## Matching a wanted mean nearest-neighbour distance within crystals of four elements

Target: a mean nearest-neighbour distance of 2.65 Å, with a tolerance of 0.03 Å, from a pool of 16 crystals of four elements. We calculate candidates one by one with PET-OMat-S in UPET 0.3.1.

The mean atomic mass of each candidate is already known and listed here.

\begin{tabular}{lr}
\hline
candidate & mean atomic mass (u) \\
\hline
ZrNb2MoN4 (Cm) & 53.63 \\
Ti2Ta2CN (Cmm2) & 80.61 \\
LaCeCo2Si2 (P4mm) & 75.51 \\
Al2Ga2PN3 (Fmm2) & 33.30 \\
Al6Sb2As3P (Pm) & 55.10 \\
Co2AuBiO4 (C2/m) & 73.48 \\
Ga2TlCuTe4 (I-42m) & 114.72 \\
TaNb2Al7Ni2 (Cm) & 56.09 \\
Hf2NbVO8 (I-4) & 52.40 \\
Al4Ga3BN8 (Pm) & 27.50 \\
ScRe2SiC (Cmcm) & 91.49 \\
Al2Sb2AsP3 (Amm2) & 58.17 \\
Sc6GaInN8 (Immm) & 35.40 \\
HfTaCN (P3m1) & 96.36 \\
CdHgSeS (P3m1) & 106.01 \\
MgCd5Te5Se (Cm) & 108.61 \\
\hline
\end{tabular}

Earlier results for crystals of four elements show that those with a higher mean atomic mass mostly have a larger mean nearest-neighbour distance. We use this to choose the next candidate.

1. We start with LaCeCo2Si2: 2.55 Å.
2. The result falls short, so we pick Ti2Ta2CN, whose mean atomic mass is higher at 80.61 u. We get 2.11 Å.
3. That run for Ti2Ta2CN moved away from the target. Mean atomic mass does not settle it by itself, and we carry on. Since that is too low, we choose Ga2TlCuTe4, with a higher mean atomic mass of 114.72 u, and obtain 2.72 Å.
4. A linear estimate through the last two points suggests a mean atomic mass near 110.81 u. MgCd5Te5Se, with 108.61 u, is the nearest candidate left, and it gives 2.77 Å.
5. Against the rule of thumb, MgCd5Te5Se landed further from the target. The mean atomic mass clearly is not the whole story, so we keep going. Since that is too high, we choose HfTaCN, with a lower mean atomic mass of 96.36 u, and obtain 2.27 Å.
6. Drawing a line through the last two points, the target sits near a mean atomic mass of 105.67 u. CdHgSeS comes closest with 106.01 u and gives 2.62 Å.

That matches the target 2.65 Å within the tolerance, so this is the crystal we wanted.